Which of 9 crystals that contain gallium reaches a band gap of 1.3 eV within 0.1 eV? I address this with PBE calculations in FLEUR, one candidate after another. Before these calculations, I relaxed the crystal structures with a different method, PBEsol.

The mean atomic mass is already known for every candidate and is listed below.

| candidate | structure | mean atomic mass (u) |
|---|---|---|
| AlGaO3 | R-3c | 29 |
| ScGaP2 | P-4m2 | 44 |
| GaAlN2 | Pmn2_1 | 31 |
| GaInPt | half-Heusler | 127 |
| Ga4SeS3 | Pm | 57 |
| ScAlGa2P4 | I2_12_12_1 | 42 |
| GaAg | WC type | 89 |
| GaAs | rock salt | 72 |
| Al2Ga2As3P | P-4m2 | 56 |

Since earlier results for crystals that contain gallium mostly pair a higher mean atomic mass with a smaller band gap, I use the mean atomic mass to pick which candidate to try.

A first calculation for AlGaO3 yields 3.1 eV. Too high. A crystal with a higher mean atomic mass comes next, namely GaAs at 72 u, which gives 0.0 eV. A linear estimate from the last two points gives a mean atomic mass of about 54 u. I therefore calculate Al2Ga2As3P, with 56 u the closest remaining, and get 1.2 eV. This crystal is the one sought, as its value is close enough to 1.3 eV to meet the tolerance.